Exercise: screening crystals that contain tungsten for a chosen formation energy

Among 12 crystals that contain tungsten, which one has a formation energy of −0.54 eV/atom, within 0.08 eV/atom? I find out with PBEsol calculations in VASP 6.6.1, one crystal at a time. Here is the volume per atom of each candidate, as known from previous calculations.

\begin{tabular}{lrr}
\hline
candidate & structure & volume per atom (Å³) \\
\hline
W3Mo2 & R-3m & 15.58 \\
TaAgW2 & Cmm2 & 16.35 \\
ReW2TeO12 & Pmmm & 13.80 \\
Cu2Ir2W3Mo & Pm & 14.20 \\
FeNiW2O8 & P2 & 10.62 \\
CoW2 & Fmmm & 13.77 \\
TaWMo & I4mm & 16.13 \\
Li2WGeSe6 & R3 & 21.81 \\
V2WMoO10 & P-4 & 13.50 \\
TiAg2WO6 & R3 & 11.43 \\
Ta3Nb4WC4 & P3m1 & 13.54 \\
WSi2 & fluorite & 16.58 \\
\hline
\end{tabular}

I choose the candidates using a trend from earlier results: among crystals that contain tungsten, the formation energy is mostly higher where the volume per atom is larger.

1. I start with WSi2. The calculation gives 0.47 eV/atom.
2. I need a lower value, so I go to a crystal with a smaller volume per atom. For V2WMoO10, with 13.50 Å³, I get −2.20 eV/atom.
3. By a straight line through the two latest results, the target should lie at a volume per atom near 15.41 Å³. The remaining crystal closest to this is W3Mo2 (15.58 Å³). Its result is −0.01 eV/atom.
4. I draw a straight line through the last two points and read off a volume per atom of about 15.08 Å³. Among those left, Cu2Ir2W3Mo (14.20 Å³) is nearest, and I get 0.05 eV/atom.
5. Against the rule of thumb, Cu2Ir2W3Mo takes me further from the target. The volume per atom alone does not decide the result, and I go on. I need a lower value, so I go to a crystal with a smaller volume per atom. For Ta3Nb4WC4, with 13.54 Å³, I get −0.55 eV/atom.

So this crystal is the one I wanted, and I stop here.